The task is to find which of 11 crystals that contain boron has a mean nearest-neighbour distance of 2.270 Å, within 0.020 Å. We calculate the mean nearest-neighbour distance one candidate at a time with PBE in GPAW. The table below lists the known mean atomic mass of each candidate.

| candidate | mean atomic mass (u) |
|---|---|
| LiZnB2 (P-6m2) | 23.5 |
| Ga2BSbAs2 (Cm) | 70.3 |
| W4BS (I-4m2) | 129.7 |
| LaB12 (Fm-3m) | 20.7 |
| CoMoB (Pnma) | 55.2 |
| AlB3P4 (P-43m) | 22.9 |
| InB2Sb3 (Imm2) | 83.6 |
| Al4B4Sb5As3 (P3m1) | 61.5 |
| NbGe2B (R3m) | 62.2 |
| LaRh2B2C (I4/mmm) | 63.1 |
| Ru2B3C (Pmn2_1) | 41.1 |

Among crystals that contain boron, those with a higher mean atomic mass mostly have a larger mean nearest-neighbour distance, according to earlier results. We use this to choose the next candidate. First, Ru2B3C yields 1.866 Å. That is too low, so the next candidate has a higher mean atomic mass: InB2Sb3, at 83.6 u. It gives 2.384 Å. A straight line through the last two results puts the target at a mean atomic mass of about 74.2 u. The closest remaining candidate is Ga2BSbAs2, at 70.3 u, and it gives 2.283 Å. This crystal meets the target of 2.270 Å, so the search ends after three runs.